Task: find which of 10 crystals that contain lanthanum has a volume per atom of 18.512 Å³, within 0.600 Å³. Volume per atom is calculated one candidate at a time with PBE+D3 in SIESTA.

Candidates and their mean atomic mass, known beforehand:

\begin{tabular}{lr}
\hline
candidate & mean atomic mass (u) \\
\hline
LaIO (P4/nmm) & 93.94 \\
LaAlO3 (cubic perovskite) & 42.78 \\
LaGaO3 (Imma) & 51.33 \\
LaOF (P4/nmm) & 57.97 \\
LaBO3 (P2\_1/m) & 39.54 \\
LaAlSi (I4\_1md) & 64.66 \\
NaLaO2 (R-3m) & 48.47 \\
La2TeS2 (I4/mmm) & 93.91 \\
LaGaO3 (R-3c) & 51.33 \\
LaClO (P4/nmm) & 63.45 \\
\hline
\end{tabular}

Among crystals that contain lanthanum, a higher mean atomic mass has mostly gone with a larger volume per atom in earlier results. The search uses this to choose candidates. First run: LaIO, giving 26.330 Å³. The value is too high. LaAlSi, whose mean atomic mass is lower at 64.66 u, gives 22.412 Å³. The result is above target. Next is LaGaO3 (Imma), with a lower mean atomic mass of 51.33 u, giving 12.093 Å³. Linear estimate: mean atomic mass near 59.62 u. The nearest remaining candidate, LaOF at 57.97 u, gives 16.008 Å³. The last two results, joined by a straight line, point to a mean atomic mass of about 62.22 u. Next is LaClO (63.45 u): 19.524 Å³. The search rule, applied to the data collected, narrows the required mean atomic mass to between 57.97 u and 63.45 u. None of the candidates still untested lies inside these limits. LaClO came closest, with 19.524 Å³. The search is therefore stopped without a crystal that meets the target of 18.512 Å³.